To find which of 10 crystals of space group I4/mmm reaches a minimum direct gap of 2.047 eV within 0.100 eV, the candidates are calculated in turn with LDA (VWN) in FLEUR. The crystal structures used here were relaxed beforehand with PBE.

The mean atomic mass of each candidate is already known and is listed below.

| candidate | mean atomic mass (u) |
|---|---|
| Ba2CaCl6 | 58.60 |
| Ba2PbO4 | 77.98 |
| Sc2SO2 | 30.79 |
| Sr2SnO4 | 51.14 |
| Na4LiBr5 | 49.84 |
| Sc2SeO2 | 40.18 |
| Pb5Te4S | 157.85 |
| Na4LiF5 | 19.39 |
| CaPb2Cl6 | 74.13 |
| Bi2SeO2 | 105.79 |

The choice of candidates is guided by earlier results for crystals of space group I4/mmm: there, a higher mean atomic mass mostly comes with a smaller minimum direct gap.

The first candidate is Na4LiF5, with a calculated minimum direct gap of 5.783 eV.

Because the value is too high, the search turns to Bi2SeO2, which has a higher mean atomic mass (105.79 u). The calculation gives 1.230 eV.

From the last two points, a straight line predicts a mean atomic mass of roughly 90.29 u. The nearest remaining crystal is Ba2PbO4, with 77.98 u. It yields 1.486 eV.

Since the value is too low, a candidate with a lower mean atomic mass is chosen next. This is Ba2CaCl6, whose mean atomic mass is 58.60 u, and its result is 4.363 eV.

By a straight line through the two latest results, the target lies near a mean atomic mass of 74.20 u. So next is CaPb2Cl6, at 74.13 u: 2.362 eV.

The search ends here without a match. Judging by the results so far and the rule that guided the search, the wanted crystal should have a mean atomic mass between 74.13 u and 77.98 u, yet none of the untried candidates falls in that range. The closest result came from CaPb2Cl6, at 2.362 eV.